At what biaxial strain in the (001) plane does the volume per atom of ZrGeO4 (I4_1/a) come to 10.33 Å³, within 0.02 Å³? Calculations with rigid-ion Morse in LAMMPS answer this. The available settings are limited to -1.5, -0.75, 0, +0.75 and +1.5 %.

Our first try is at 0 %, which gives 10.54 Å³. Our current value is too high, and stretching a crystal usually gives it more volume. The search therefore moves to -1.5 %, which gives 10.33 Å³. The result falls within the tolerance, so the search is finished after two runs.